Matching a target electron affinity among films with (010) faces

Candidates from a set of 8 films with (010) faces are calculated one at a time with LDA in SIESTA, until one shows an electron affinity of 4.18 eV within 0.10 eV. The structures come from a prior relaxation with HSE06. We collect the band gap of the candidates, taken from earlier calculations, in the following table.

<table>
<tr><th>candidate</th><th>crystal structure</th><th>film</th><th>band gap (eV)</th></tr>
<tr><td>SrCa4O5(010)</td><td>C2/m</td><td>6.8 Å</td><td>2.534</td></tr>
<tr><td>SrN6(010)</td><td>Fddd</td><td>14.4 Å</td><td>3.371</td></tr>
<tr><td>SnPb4TeSe4(010)</td><td>R3m</td><td>4.3 Å</td><td>1.269</td></tr>
<tr><td>Li3AlGa2O6(010)</td><td>Cm</td><td>13.8 Å</td><td>1.575</td></tr>
<tr><td>CaAl2O4(010)</td><td>P2_1/m</td><td>3.8 Å</td><td>3.995</td></tr>
<tr><td>Al2BAs3(010)</td><td>Imm2</td><td>17.1 Å</td><td>0.580</td></tr>
<tr><td>Ga2O3(010)</td><td>Pbcn</td><td>7.5 Å</td><td>0.950</td></tr>
<tr><td>Mg2CdSe3(010)</td><td>Cc</td><td>19.0 Å</td><td>2.003</td></tr>
</table>

For films with (010) faces, earlier results link a larger band gap to a smaller electron affinity in most cases, which directs the search.

1. A first calculation for SrCa4O5(010) gives 0.83 eV.
2. This is too low, so we turn to a crystal with a smaller band gap: Al2BAs3(010), with 0.580 eV, gives 4.20 eV.

This crystal meets the requirement, and no further candidates need checking.